I want to find which of the 11 crystals that contain tin reaches a minimum direct gap of 5.967 eV, within 0.100 eV. To answer this I calculate one candidate at a time with PBE0@PBE in GPAW. All structures used here had already been relaxed with PBEsol. The mean atomic mass of each candidate is known in advance, as listed here.

| candidate | structure | mean atomic mass (u) |
|---|---|---|
| ZrGe2SnO6 | R3m | 45 |
| BaSr2Sn3O9 | P4/mmm | 54 |
| CdSnO3 | R-3 | 56 |
| HfSn3S8 | R-3m | 66 |
| Ba3ZrSn2O9 | P-3m1 | 59 |
| MgSnO3 | cubic perovskite | 38 |
| SnS2 | Fd-3m | 61 |
| HfSiSnO6 | P1 | 47 |
| Sn2OF2 | P4_2/nmc | 58 |
| Si2SnO6 | C222 | 30 |
| MgSnAs2 | I-42d | 73 |

Earlier results for crystals that contain tin show that those with a higher mean atomic mass mostly have a smaller minimum direct gap. This relation guides the choice among the candidates. The first candidate is Sn2OF2, with a minimum direct gap of 3.724 eV. That is too low, so the next candidate should have a lower mean atomic mass. I chose MgSnO3, whose mean atomic mass is 38 u. It gives 4.415 eV. Since the result is below the target, I picked a crystal with a lower mean atomic mass: Si2SnO6, at 30 u. It gives 5.919 eV. The result meets the target value 5.967 eV, so this is the crystal I was looking for.